At which pressure does the volume per atom of BeSe (zinc blende) reach 16.21 Å³, within 0.10 Å³? Calculations with PBEsol in VASP 6.6.1 answer this. The calculations can be done at 0, 4, 8 and 12 GPa only.

The first run, at 0 GPa, gives 16.92 Å³.

The current result is too high. Because pressure lowers the volume per atom, the search turned to 8 GPa, which gave 15.54 Å³.

A straight line through the last two runs reaches the target at about 4.1 GPa. The nearest available setting is 4 GPa. It gives 16.16 Å³.

This meets the target of 16.21 Å³ within the tolerance. The search ends after three runs.

All runs described above are listed here in order.

```
pressure (GPa)	volume per atom (Å³)
0	16.92
8	15.54
4	16.16
```